This search looks for a crystal among 13 crystals of space group R-3m whose mean nearest-neighbour distance comes to 1.97 Å, to within 0.03 Å. Each is calculated in turn with PBE in SIESTA. Candidates with their known mean atomic mass:

```
candidate   mean atomic mass (u)
Mg3ZnSe4                   56.77
Li3AlNi3O8                 23.46
GaN                        41.87
Cu2SbBr                    82.19
NbRu                       96.99
Zn4Ag3Pd                   86.44
Ti4WC5                     43.54
Au4C3                     117.70
ZrGe5N8                    40.46
Cs4TiSnI12                123.39
HfTaV4                     93.87
PdRuSi4                    53.30
SrCd3O4                    61.11
```

Among crystals of space group R-3m, earlier results link a higher mean atomic mass to a larger mean nearest-neighbour distance in most cases. The search uses this to pick the next candidate.

1. Starting point Cs4TiSnI12, result 3.15 Å.
2. This is too high, so a crystal with a lower mean atomic mass comes next: ZrGe5N8, whose mean atomic mass is 40.46 u. It gives 1.98 Å.

Match found after two runs: this is the crystal that was sought.